The search covers 11 crystals that contain tellurium. The goal is a band gap within 0.090 eV of 3.602 eV, computed with DD-r2SCANH in VASP for one candidate after another. The calculations start from structures that had already been relaxed with HSE06.

The table lists the known mean atomic mass of every candidate.

| candidate | structure | mean atomic mass (u) |
|---|---|---|
| Zn3TeS2 | Cmc2_1 | 64.64 |
| Mg4Te3S | Cm | 64.01 |
| Al2CuAsTe2 | I-4m2 | 74.61 |
| AgTeCN | R3m | 65.37 |
| ZnTe | P6_422 | 96.49 |
| Zn6TeS5 | P31m | 56.68 |
| ZnTe | wurtzite | 96.49 |
| Al2Ag2TeSe3 | C2 | 79.28 |
| AlAuTe2 | I-42d | 119.79 |
| AlAgTeSe | I2_12_12_1 | 85.36 |
| TeO2 | P4_12_12 | 53.20 |

The choice follows a trend from earlier results for crystals that contain tellurium: where the mean atomic mass is higher, the band gap is mostly smaller.

The first calculation, for ZnTe (P6_422), gives a band gap of 1.377 eV.

This is too low, so the next candidate has a lower mean atomic mass: TeO2, at 53.20 u. It gives 4.711 eV.

A straight line through the last two results puts the target at a mean atomic mass of about 67.60 u. Of the remaining candidates, AgTeCN comes nearest (65.37 u) and gives 3.587 eV.

This is the crystal the search was looking for. It took three runs.